At which biaxial strain in the (0001) plane does the strain normal to the plane of Ge3Sn2 (R-3m) reach -1.276 %, within 0.100 %? This section answers the question with GFN1-xTB calculations in tblite 0.8.0. You may choose only among -1.6, -0.8, +0.8 and +1.6 %, since no other settings can be run.

As a starting point, we take -1.6 %. The result is 1.536 %.

We know that a crystal that is stretched in a plane usually gets thinner across it. With the current value too high, this points to -0.8 % as the next setting, which gives 0.770 %.

Following a straight line through the last two points, the target should lie near +1.34 %. So the next run is at +1.6 %, the closest setting, and gives -1.299 %.

This is within the tolerance, so the search ends after three runs.